Objective: find the strain along [010] under uniaxial stress at which the uniaxial stress of Al4SbAsP2 (Pmm2) reaches -0.8 GPa within 0.2 GPa. Each run is a SevenNet-l3i5 calculation in SevenNet 0.13.0. Runs are available only at the following settings: -2, -1, +1 and +2 %.

The initial calculation at -2 % yields -1.8 GPa. Because more stretching needs more tensile stress, and the value obtained so far is too low, the search moves to +1 %. This run gives 0.8 GPa.

A straight line through the last two runs reaches the target at about -0.8 %. The nearest available setting is -1 %, which gives -0.9 GPa. This is within the tolerance, and the search ends.